## A target degree of spin polarisation near the Fermi level among crystals of space group I4/mmm that contain palladium

Which of 10 crystals of space group I4/mmm that contain palladium reaches a degree of spin polarisation near the Fermi level of 36.69 %, within 2.00 %? We answer by computing candidates in turn with PBE in Quantum ESPRESSO.

We list the candidates together with their known mean atomic masses.

```
candidate  mean atomic mass (u)
Ni5Pd3                    76.59
Fe2Pd3Pt2                117.30
Ni2Pd                     74.60
Fe4Pd                     65.96
Fe2Pd3                    86.19
MnPd4                     96.12
Co2Pd                     74.76
FePd3                     93.78
VPd3                      92.55
Co3Pd2                    77.93
```

Previous results on crystals of space group I4/mmm that contain palladium indicate that the degree of spin polarisation near the Fermi level is mostly lower where the mean atomic mass is higher. The search relies on this trend. The search begins with Ni5Pd3. Its degree of spin polarisation near the Fermi level is 80.57 %. The value lies above the target, so we move to a higher mean atomic mass. Fe2Pd3Pt2 has 117.30 u and gives 35.89 %. This lies within the tolerance, so this crystal is the one looked for.